# A crystal with a chosen elastic constant C13 among crystals of space group I4/m

I ask which of 11 crystals of space group I4/m has an elastic constant C13 of 106.3 GPa, within 7.0 GPa, and calculate the elastic constant C13 for one candidate at a time with SevenNet-0 in SevenNet 0.13.0. The formation energy of each candidate is known from earlier calculations and is listed below.

```
candidate  formation energy (eV/atom)
Cd4HgO5                         -0.87
Ni2CuPt12                       -0.04
CrNi4                           -0.07
Na4TaO4                         -1.82
Ni2Pt12Ru                        0.00
Na4PtO4                         -1.19
TaPt4                           -0.60
Na4RuO4                         -1.26
Sr2LiRuO6                       -1.91
FeNi2Pt12                       -0.03
Zr4HfSe10                       -1.18
```

For crystals of space group I4/m, earlier results show that a higher elastic constant C13 mostly comes with a higher formation energy. This guides my choice among the candidates.

The first candidate is Na4TaO4, and its elastic constant C13 comes out as 37.0 GPa. That is too low, so I turn to a crystal with a higher formation energy: Na4PtO4, whose formation energy is -1.19 eV/atom. It gives 32.5 GPa. Contrary to the rule of thumb, Na4PtO4 lands further from the target. The formation energy evidently does not decide everything, and the search goes on. Since the result lies below the target, I choose a candidate with a higher formation energy. It is TaPt4 (-0.60 eV/atom), and the result is 231.9 GPa. The linear estimate through the last two points is a formation energy of -0.97 eV/atom. The nearest candidate still open is Cd4HgO5, with -0.87 eV/atom. The result is 108.8 GPa. This crystal meets the target of 106.3 GPa, so the search ends here.